Screening of crystals of space group Cc for band gap

Which of 12 crystals of space group Cc has a band gap of 1.989 eV, to within 0.100 eV? To answer this, the band gap is calculated for individual candidates in turn, using PBEsol in GPAW 26.7.0. Structural relaxation was carried out in advance with PBE, not with the method used for the values reported here. The mean atomic mass of each candidate is already known and is listed below.

| candidate | mean atomic mass (u) |
|---|---|
| In5AsP3N | 75.60 |
| Ga3As2P | 65.00 |
| Cu2SnTe3 | 104.77 |
| BiSbTe3 | 142.71 |
| Ti2N2O | 27.95 |
| TaSbO5 | 54.67 |
| SiGeN2O | 28.95 |
| HfSiN2O | 50.12 |
| BaSbCl | 98.18 |
| ZrSiN2O | 32.66 |
| HfSi2N4 | 41.53 |
| GaCuAsCl | 60.91 |

The selection relies on a trend seen in earlier results for crystals of space group Cc: those with a higher mean atomic mass mostly have a smaller band gap.

1. For HfSiN2O, the first candidate, the calculated band gap is 3.727 eV.
2. With the result too high, a candidate with a higher mean atomic mass is selected, namely BaSbCl at 98.18 u. It yields 0.000 eV.
3. A straight line through the last two results puts the target at a mean atomic mass of about 72.53 u. Of the remaining candidates, In5AsP3N comes nearest (75.60 u), and it gives 0.000 eV.
4. The result lies below the target, so TaSbO5 is taken next because of its lower mean atomic mass of 54.67 u. It gives 2.033 eV.

This is the crystal in question, and no further candidates are examined.